## Selecting from crystals of space group P4/mmm by their densities

Among 12 crystals of space group P4/mmm, the task is to identify a crystal whose density equals 5.81 g/cm³ within 0.30 g/cm³. Each candidate in turn is calculated with PBE in VASP. The following table gives the mean atomic mass of each candidate, which is known beforehand.

\begin{tabular}{lr}
\hline
candidate & mean atomic mass (u) \\
\hline
Zr2Cl & 72.6 \\
KF & 29.0 \\
AgPbCl4 & 76.1 \\
Hf3Ta2F & 152.7 \\
Hf2RuGe3 & 112.7 \\
Al3CoNi2 & 42.9 \\
MoP & 63.5 \\
Na2B & 18.9 \\
Ge2SnP2 & 65.2 \\
YNb4N & 79.1 \\
Al3Os & 67.8 \\
Zn2PbF & 89.2 \\
\hline
\end{tabular}

For crystals of space group P4/mmm, it is known from earlier results that the mean atomic mass and the density mostly rise together: those with a higher mean atomic mass tend to have a higher density. This served as a guide in choosing.

Starting with YNb4N, the calculated density is 6.69 g/cm³. This is too high, so a crystal with a lower mean atomic mass is tried next: Al3Os, whose mean atomic mass is 67.8 u. It gives 7.77 g/cm³. The calculation for Al3Os departs from the expected trend and moves away from the target. This indicates that other factors besides the mean atomic mass play a part. The search continues with the remaining candidates. With the result too high, Al3CoNi2 is chosen next for its lower mean atomic mass of 42.9 u. It gives 5.95 g/cm³. Since this lies within the tolerance, the crystal in question is the one sought, and the search stops after three runs.